For GeSn (zinc blende), the volume per atom depends on the pressure. Using PBE in Quantum ESPRESSO, we search for the pressure that gives 28.28 Å³, within 0.10 Å³. Consider only 0, 1.5, 3, 4.5 and 6 GPa, since runs at any other setting are not possible here.

We begin at 0 GPa and obtain 29.94 Å³. The current result is too high. It is known that pressure lowers the volume per atom. The search therefore moves to 1.5 GPa, which gives 29.02 Å³. The line through the two most recent results meets the target at roughly 2.7 GPa. Rounded to an available setting, this is 3 GPa, giving 28.25 Å³. This lies within the tolerance, and the search ends.